We want the strain along [100] under uniaxial stress at which the transverse strain of Al4Se3S3 (P2/m) reaches 0.494 %, within 0.050 %, and we find it with MACE-MPA-0+D3(BJ) calculations in MACE. We can only run calculations at -1.5, -0.75, +0.75 and +1.5 %, so those are the settings we have to work with.

Our first try is at +0.75 %, and it comes out at -0.251 %. Right now we are too low. Here the physics helps: a crystal that is stretched in one direction usually shrinks across it. That points us to -1.5 %, which gives 0.493 %. This one lands close enough to 0.494 %, inside the tolerance, and the search ends.